## Selecting from crystals that contain titanium by bulk modulus

This entry records a search among 11 crystals that contain titanium for one with a bulk modulus of 183.9 GPa, within 7.0 GPa. Candidates are calculated one after another with PET-MAD-S 1.6+D3(BJ), using UPET. The candidates and their mean nearest-neighbour distance, taken from earlier calculations, are shown below.

| candidate | structure | mean nearest-neighbour distance (Å) |
|---|---|---|
| Hf3TiSe8 | C2/m | 2.611 |
| TiSiC2 | P6_3mc | 1.910 |
| TiSiC2 | R3m | 1.917 |
| Hf4TiSe10 | C2/m | 2.625 |
| TiPbCl6 | R3 | 2.407 |
| Rb4TiPtH12 | P-3m1 | 1.997 |
| Ba2TiPbO6 | Fm-3m | 2.176 |
| TiPt2Se4S2 | Cm | 2.438 |
| Ti2SnPbO6 | I4mm | 1.963 |
| HfTiI8 | P2 | 2.707 |
| HfTiBrCl7 | P1 | 2.331 |

The choice is guided by earlier results for crystals that contain titanium: in these, the bulk modulus is mostly lower where the mean nearest-neighbour distance is larger.

Ti2SnPbO6 is tried first and gives 68.0 GPa. Since this lies below the target, the next candidate is TiSiC2 (P6_3mc), with a smaller mean nearest-neighbour distance of 1.910 Å. It gives 186.7 GPa. This is the crystal being sought, so the search ends here.